Step by step: setting the Young's modulus of MoP (WC type) with the share of P replaced by C

Here we search for the share of P replaced by C that gives MoP (WC type) a Young's modulus of 519.27 GPa, to within 10.00 GPa. The calculations are done with PET-OMAD-S, using UPET. It helps to know from the start that runs are possible only at 0, 33.3, 66.7 and 100 % and at no setting in between.

The search starts at 66.7 %, where the result is 418.42 GPa. The result is lower than we want, but one run cannot tell us the direction to take. We therefore make a second run at 100 %, which gives 522.49 GPa. We have reached 519.27 GPa within the tolerance, and the search ends here. To hit 519.27 GPa exactly, we would need a setting of about 99.0 %, as an interpolation between the runs shows.